The task is to identify, from 11 crystals that contain chromium, a crystal whose formation energy equals −0.4665 eV/atom within 0.0400 eV/atom. I proceed candidate by candidate, calculating the formation energy with PET-OMat-S in UPET. For each candidate I already have the mean nearest-neighbour distance from previous calculations, which the following table lists.

```
candidate	mean nearest-neighbour distance (Å)
CrRh10W (Cm)	2.660
CrAlMo4N6 (R3)	2.082
TaCrN2 (P-6)	1.994
Ti3Cr3Al2C4 (P3m1)	2.156
ZrCrN2 (P4/mmm)	2.198
CrAs (NiAs type)	2.546
Cr6GeSn (P-6m2)	2.484
MnCrCd2Pt2 (Cm)	2.724
Cr2MoPb6 (C222)	3.010
NbCr3C4 (Pmmm)	2.052
NbCr2Al2MoC2 (P3m1)	2.201
```

In earlier results for crystals that contain chromium, the mean nearest-neighbour distance and the formation energy have mostly risen together, a larger mean nearest-neighbour distance going with a higher formation energy. I follow this trend in picking the next candidate.

For Cr6GeSn, the first candidate, I obtain 0.1866 eV/atom. Too high. The next choice is therefore TaCrN2, with a smaller mean nearest-neighbour distance of 1.994 Å. Its result is −0.7064 eV/atom. A straight line through the last two results puts the target at a mean nearest-neighbour distance of about 2.126 Å. Of the remaining candidates, Ti3Cr3Al2C4 comes nearest, at 2.156 Å, and it gives −0.4573 eV/atom. I stop here, since this crystal meets the target of −0.4665 eV/atom.